# Which of the crystals that contain lead has the wanted formation energy

Using MACE-MPA-0 in MACE 0.3.16, candidates from 15 crystals that contain lead are calculated one after the other until one has a formation energy within 0.090 eV/atom of -0.431 eV/atom.

Known volumes per atom of the candidates, taken from earlier calculations:

```
candidate            structure  volume per atom (Å³)
Ge3PbO8                   C2/m                  10.9
Ca2PbP2                  P-4m2                  26.9
NbPbO3        cubic perovskite                  14.0
LaInRh2Pb                 I4mm                  23.6
ZnCdPb10Te12              C2/m                  33.8
AgSnPb                    Fmmm                  25.6
YPbPTe                  P4/mmm                  28.9
SrSiGePbO6                Pmmm                  11.1
Ni6Pb2B                  P-62m                  13.6
Pb4TeSeO2                 P2/m                  24.6
Sr2SnPbO6                Fm-3m                  14.8
ZrTi2PbO6                I-42m                  11.9
Zn3PbS4                    R3m                  23.2
Nb2SnPb3O9              P4/mmm                  14.0
Si3Ge5Pb2                I-4m2                  25.2
```

Within crystals that contain lead, earlier results mostly pair a larger volume per atom with a higher formation energy. The selection follows this.

For Ca2PbP2, the first candidate, the calculated formation energy is -0.693 eV/atom. Below target, so the next pick is YPbPTe, whose volume per atom, 28.9 Å³, is larger. Result: -0.731 eV/atom. This goes the wrong way, with YPbPTe further from the target than the previous candidate. More than volume per atom matters here, and the search carries on. With the value too low, ZnCdPb10Te12 comes next for its larger volume per atom of 33.8 Å³, and it gives -0.383 eV/atom. Found it. This crystal meets the tolerance after three runs.